Search over biaxial strain in the (001) plane for a chosen phonon-limited electron mobility at 300 K in the strained plane of ScInN2 (P-4m2)

At which biaxial strain in the (001) plane does the phonon-limited electron mobility at 300 K in the strained plane of ScInN2 (P-4m2) come to 638 cm²/(V s), within 4 cm²/(V s)? This was determined from PBEsol calculations in Quantum ESPRESSO 7.5. The mobility also draws on other calculations: HSE06 bands from VASP, and GGA electron–phonon couplings from Quantum ESPRESSO. Only a fixed set of settings can be used for the runs, namely -1, -0.5, 0, +0.5 and +1 %.

Starting at 0 %, the result is 645 cm²/(V s). Because the value lies above the target and the direction is unknown after one run, a run at −1 % followed. It gives 607 cm²/(V s). The target lies between the results at −1 % and 0 %, so −0.5 % is tried next. It gives 626 cm²/(V s). The search ends without a match. The settings −0.5 % and 0 % are neighbours and bracket the target of 638 cm²/(V s), yet both results lie outside the tolerance. 0 % comes closest, giving 645 cm²/(V s), and linear interpolation places the target at about −0.18 %.